Work function of PtSb (NiAs type) as a function of thickness of a film with (10-10) faces

At which thickness of a film with (10-10) faces does PtSb (NiAs type) reach a work function of 4.67 eV, within 0.03 eV? This is determined by calculations with vdW-DF-C09 in SIESTA. The calculations use structures previously relaxed with PBE. The data set contains runs at 3.7, 7.3, 11 and 14.6 Å and at no other settings.

Starting value: 4.57 eV at 14.6 Å.

The search started at an end of the setting range. That run gave a value below the target, so the remaining candidates all lie on one side of it. 11 Å is next and gives 4.58 eV.

The value moved toward the target but did not reach it, so 3.7 Å is tried next. It gives 5.16 eV.

The target lies between the results at 3.7 Å and 11 Å. The next run, at 7.3 Å, gives 4.68 eV.

The result matches 4.67 eV within the tolerance. The search ends after four runs.